For BaSrPt10 (P6/mmm), the biaxial strain in the (0001) plane is to be found at which the strain normal to the plane equals 0.85 % within 0.20 %. Runs are made with PBE in Quantum ESPRESSO 7.5. Only the settings -2, -1, +1 and +2 % can be used for runs.

The first run, at +1 %, gives −0.76 %. The current value being too low, the next setting is taken on the side indicated by the fact that a crystal that is stretched in a plane usually gets thinner across it. At −2 %, 1.54 % is found. From a straight line through the two latest points, the target is expected at about −1.1 %. A run at −1 %, the nearest possible setting, gives 0.77 %. The target of 0.85 % is thus reached within the tolerance, and the search ends here.

The calculations referred to above are collected in the table that follows, listed in sequence.

```
strain (%)  normal strain (%)
1                       −0.76
−2                       1.54
−1                       0.77
```